**Search of crystals of space group Cm for a given band gap**

This search looks for a crystal among 11 crystals of space group Cm whose band gap comes to 3.060 eV, to within 0.090 eV. Each is calculated in turn with PBE in GPAW. All structures were relaxed with PBEsol before these calculations. Known mean atomic mass for each candidate:

```
candidate     mean atomic mass (u)
Mg2SnSe2O2                   51.04
AlGaIn4P6                    61.82
K2IBrO6                      38.10
AlGa5As2P4                   54.11
YAl2InO6                     35.37
RbKCu2Br3Cl3                 59.77
HfSeS                        96.51
Al3Ga2InP6                   43.42
Al2SbAs                      62.66
In2Cd3GeO8                   54.82
K3TaNb2O9                    41.87
```

Guide for the selection: in earlier results for crystals of space group Cm, mean atomic masses and band gaps mostly move in opposite directions. In2Cd3GeO8 is run first and gives 0.377 eV. This lies below the target. A crystal with a lower mean atomic mass is tried next: YAl2InO6, at 35.37 u. The result is 3.096 eV. The result is close enough to 3.060 eV, so this crystal is the one. Search finished.